Finding the biaxial strain in the (001) plane that gives Mg4ZnCdO6 (Pm) a chosen minimum direct gap

In this example we want to find the biaxial strain in the (001) plane at which the minimum direct gap of Mg4ZnCdO6 (Pm) comes to 2.557 eV, within 0.005 eV. We answer this with calculations using PBE+D3(BJ) in VASP 6.6.1. Before these calculations, the crystal structures had already been relaxed with a different method, r2SCAN. Only -1, -0.5, 0, +0.5 and +1 % are available as settings for the runs, and any answer must be chosen from among them.

We begin with a first run at 0 %, which gives 2.501 eV. This is too low, but from a single run we cannot yet tell which way to go, so we make a second run at +0.5 %. It gives 2.474 eV. A straight line through the last two runs reaches the target at about -1.04 %. The nearest setting available is -1 %, and it gives 2.554 eV. The result lies within the tolerance, which means the search is finished. Reaching 2.557 eV took three runs.